This search targets a work function of 4.388 eV, within 0.030 eV, among 9 films with (0001) faces that contain antimony. Each candidate is calculated separately with PBEsol in GPAW 26.7.0. Below, each candidate is given with its mean nearest-neighbour distance from prior calculations.

| candidate | film | mean nearest-neighbour distance (Å) |
|---|---|---|
| SnSb(0001) | 7 Å, Sn at the surface | 2.86 |
| BiSb3(0001) | 15 Å, Bi at the surface | 2.94 |
| In2Ag2Sb(0001) | 12 Å, Sb at the surface | 2.82 |
| Sb(0001) | 15 Å, Sb at the surface | 2.91 |
| SnSb2(0001) | 11 Å, Sn at the surface | 2.91 |
| SbAs(0001) | 7 Å, As at the surface | 2.80 |
| GeSb3(0001) | 15 Å, Ge at the surface | 2.84 |
| Sb2As(0001) | 11 Å, As at the surface | 2.84 |
| Sb3As(0001) | 15 Å, As at the surface | 2.86 |

For films with (0001) faces that contain antimony, a smaller work function has mostly been found together with a larger mean nearest-neighbour distance, and the selection relies on this.

First, GeSb3(0001) is calculated, yielding 4.658 eV. This is too high, so a crystal with a larger mean nearest-neighbour distance follows: SnSb(0001), with 2.86 Å. It gives 4.405 eV. With the target of 4.388 eV met, this crystal is the one sought, found after two runs.